## Thickness of a film with (110) faces as a handle on the band gap of Ge2N2O (Cmc2_1)

For Ge2N2O (Cmc2_1), we want the thickness of a film with (110) faces that gives a band gap of 4.078 eV within 0.010 eV. Calculations with PBE0@PBE in GPAW settle this. Before these calculations, all structures had been relaxed with r2SCAN. Only the settings 4.9, 9.8, 14.8 and 19.7 Å are available for runs.

At 9.8 Å, the first result is 4.226 eV. This is too high, and one run does not tell us which way to go. A second run at 19.7 Å gives 4.367 eV. The last step went the wrong way, so we turn to 4.9 Å, on the other side. It gives 4.077 eV. This meets the target of 4.078 eV within the tolerance, so no further runs are needed. In total the search took three runs.

For reference, here are all the runs in the order they were carried out.

```json
[
  {"thickness (Å)": 9.8, "band gap (eV)": 4.226},
  {"thickness (Å)": 19.7, "band gap (eV)": 4.367},
  {"thickness (Å)": 4.9, "band gap (eV)": 4.077}
]
```